### Tuning the maximum zone-centre phonon frequency without LO shift of K2PtC2 (P-3m1) by biaxial strain in the (11-20) plane

At what biaxial strain in the (11-20) plane does K2PtC2 (P-3m1) have a maximum zone-centre phonon frequency without LO shift of 1762.01 cm⁻¹, within 6.00 cm⁻¹? PBEsol runs in GPAW are used to find out. At 0, +1.5, +3 and +4.5 % a run is possible, and at no other setting.

The first run, at +4.5 %, gives 1689.82 cm⁻¹.

Already at an end of the range, the first run gave a value that is too low. That leaves settings on one side only. Next is +1.5 %, which gives 1758.62 cm⁻¹. Close enough to 1762.01 cm⁻¹. The search stops after two runs.